## Searching crystals that contain nickel for a chosen volume per atom

This search goes through 13 crystals that contain nickel to find one with a volume per atom of 15.04 Å³, within 0.20 Å³. The volume per atom is calculated with SevenNet-0 in SevenNet, one candidate at a time.

As a starting point, the known mean atomic mass of every candidate is listed in the table below.

| candidate | structure | mean atomic mass (u) |
|---|---|---|
| CoNiSi4 | R-3m | 38.3 |
| Ni2AgAu | Pmm2 | 105.6 |
| NbCo2Ni | P4/mmm | 67.4 |
| FeNi3 | Cu3Au type | 58.0 |
| Li3Ni3TeO8 | R-3m | 30.2 |
| Al5CoNi2CuIr | Pm | 56.7 |
| CoNiP2 | P-3m1 | 44.9 |
| NiPt3Si3Ge | Pm | 100.1 |
| NiRuSi4 | R-3m | 45.4 |
| HfNi2Sb | P6_3/mmc | 104.4 |
| HfNi2Si2 | I4/mmm | 70.4 |
| NiSiGe | P4/mmm | 53.1 |
| Ni3Pd2PtIr2Si4 | Pm | 90.1 |

What do earlier results for crystals that contain nickel tell us? Mostly, a higher mean atomic mass goes together with a larger volume per atom, and we will let this guide the choice. Starting with NiRuSi4, the calculation yields 14.31 Å³. That falls short, so the next candidate is Al5CoNi2CuIr, with a higher mean atomic mass of 56.7 u. Its result is 12.70 Å³. The result for Al5CoNi2CuIr moved away from the target, against the rule of thumb. So mean atomic mass is not all that counts, and the search continues. Because the result is too low, we choose Ni3Pd2PtIr2Si4, whose mean atomic mass of 90.1 u is higher. Its result is 13.27 Å³. Because the result is too low, we choose HfNi2Sb, whose mean atomic mass of 104.4 u is higher. Its result is 15.89 Å³. Next, we draw a straight line through the last two results. It meets the target near a mean atomic mass of 99.8 u, so we take NiPt3Si3Ge, the closest remaining candidate at 100.1 u, and get 14.91 Å³. This is the crystal we were looking for, so the search is finished.